Search over biaxial strain in the (001) plane for BaClF (P4/nmm): the minimum direct gap should come to 5.99 eV within 0.01 eV. Calculations: r2SCAN, Quantum ESPRESSO 7.5. The crystal structures had been relaxed with PBEsol before these calculations. Only the settings 0, +0.75, +1.5 and +2.25 % are open for runs.

At 0 % the calculation gives 5.96 eV. First run at an extreme setting: the value is too low. All remaining settings lie on one side of it. Next is +1.5 %, with a result of 6.02 eV.

From a linear estimate, the target lies at about +0.75 %. Running the nearest setting, +0.75 %: 5.99 eV. That lies close enough to the target of 5.99 eV, and the search stops here after three runs.